Using PBEsol as run in Quantum ESPRESSO 7.5, calculations are performed for CaS (rock salt) at several values of the biaxial strain in the (111) plane until its maximum zone-centre phonon frequency without LO shift lies within 1.00 cm⁻¹ of 242.61 cm⁻¹. It should be kept in mind that the runs are restricted to the settings -1.6, -0.8, 0, +0.8 and +1.6 %.

The first calculation, at 0 %, gives 230.74 cm⁻¹. This falls short of the target. To learn which way the setting has to go, a second run is made at −1.6 %, giving 243.20 cm⁻¹. With this result the target of 242.61 cm⁻¹ is met within the tolerance, and the search ends. An interpolation between the calculated points suggests that the value of 242.61 cm⁻¹ itself corresponds to about −1.524 %.